**Adjustment of the volume per atom of TaCu3As2I2 (Cmm2) by variation of biaxial strain in the (010) plane**

For TaCu3As2I2 (Cmm2), the biaxial strain in the (010) plane was sought at which the volume per atom equals 24.33 Å³ to within 0.04 Å³, using GPAW with PBEsol. Calculations are available only at -1.5, -0.75, 0, +0.75 and +1.5 %.

At 0 %, the first calculation yielded 24.09 Å³. It is known that stretching a crystal usually gives it more volume. Because the current value is too low, +1.5 % was chosen next, and it yielded 24.54 Å³. Joining the last two results by a straight line puts the target at roughly +0.80 %. At +0.75 %, the nearest available setting, the result was 24.31 Å³. The target of 24.33 Å³ is thereby met within the tolerance, and the search was stopped.